Using r2SCAN in VASP, the melting point was calculated for one candidate at a time, to find which of 11 crystals of two elements reaches 792.1 K, within 70.0 K. Melting points come from a machine-learned potential, with a correction to r2SCAN. Below, each candidate is listed with its shear modulus as found in earlier calculations.

```
candidate    structure  shear modulus (GPa)
CsI          rock salt                  4.3
SrS          rock salt                 35.1
CdS        zinc blende                 17.0
InAs       zinc blende                 28.8
ZrSi              Cmcm                 96.6
KBr          rock salt                  8.7
GaIr         CsCl type                 59.0
CaO          rock salt                 82.1
CaPd2      cubic Laves                 40.0
MgS           wurtzite                 21.1
HgSe          wurtzite                 13.3
```

Earlier data on crystals of two elements point the way here. Those with a higher shear modulus mostly show a higher melting point.

A first calculation for ZrSi yields a melting point of 2507.0 K. Too high, so we looked for a lower shear modulus. The choice is InAs, whose shear modulus is 28.8 GPa, and the result is 1287.6 K. That is too high, so a crystal with a lower shear modulus comes next: KBr, with a shear modulus of 8.7 GPa. It gives 907.0 K. The result lies above the target. We therefore moved to a lower shear modulus and tried CsI (4.3 GPa), which gives 749.4 K. This crystal meets the target of 792.1 K and is the one we wanted. The search took four runs.